At which pressure does the Poisson's ratio of Ti (P6/mmm) come to 0.2921, to within 0.0020? Calculations with PBEsol in VASP are used to find out. Only the settings 0, 3, 6 and 12 GPa can be run.

The search starts at 0 GPa, with a result of 0.2719. The first run used a setting at one end of the range, and its result was too low. Only settings on one side of it remain, so 3 GPa is run next. It gives 0.2821. A straight line through the last two points meets the target at about 5.9 GPa, so the next run is at 6 GPa, the nearest available setting. It gives 0.2913. This meets the target of 0.2921 within the tolerance, and the search stops here.